Using UPET with PET-OMat-S, a series of runs is made to locate the biaxial strain in the (010) plane at which the mean nearest-neighbour distance of WPb3BrClO5 (Cmcm) matches 2.273 Å to within 0.001 Å. Calculations can be run only at the following settings: -3, -2, -1 and 0 %.

A first calculation at 0 % returns 2.280 Å. It is known that stretching a crystal usually moves its atoms apart. With the present value too high, the search therefore moves to -2 %, which returns 2.267 Å. A straight line through the last two runs reaches the target at about -1.1 %. The nearest available setting is -1 %, which gives 2.273 Å. The target is reached to within tolerance, and the search ends.